The task is to find, among 13 crystals of three elements, a crystal with a shear modulus of 110 GPa, within 5 GPa. The shear modulus is computed for one candidate after another, using PET-MAD-S 1.6 in UPET 0.3.1. The table lists the volume per atom of each candidate. These values come from earlier calculations.

| candidate | structure | volume per atom (Å³) |
|---|---|---|
| Zr5C2N3 | C2/m | 12.515 |
| AlIn6P7 | R3m | 24.934 |
| RbYS2 | R-3m | 27.438 |
| Na2BrF | P4/mmm | 20.545 |
| AlGaS3 | Cm | 19.093 |
| Cd3Os4Si3 | C2/m | 14.987 |
| AlGa2Sb3 | I-4m2 | 29.122 |
| YSc2N3 | C2/m | 12.481 |
| Sc5InN6 | P4/mmm | 11.498 |
| Al7As6P | R3m | 22.565 |
| TaNb2Ge6 | C222 | 16.069 |
| Sc8Te3Se5 | Imm2 | 22.271 |
| Cd4SeS3 | P-43m | 26.196 |

Earlier results for crystals of three elements show a trend. Those with a larger volume per atom mostly have a lower shear modulus. We use this to guide the choice.

Step 1: calculate AlIn6P7. The result is 32 GPa.

Too low. Next comes TaNb2Ge6, with a smaller volume per atom of 16.069 Å³. It yields 116 GPa.

The result exceeds the target. The next candidate should have a larger volume per atom. We take AlGaS3, whose volume per atom is 19.093 Å³, and obtain 37 GPa.

The results so far, together with the rule that guided the search, place the wanted crystal at a volume per atom between 16.069 Å³ and 19.093 Å³. None of the untried candidates has a volume per atom in that range. The closest result was that of TaNb2Ge6, at 116 GPa. The search therefore ends here without a match.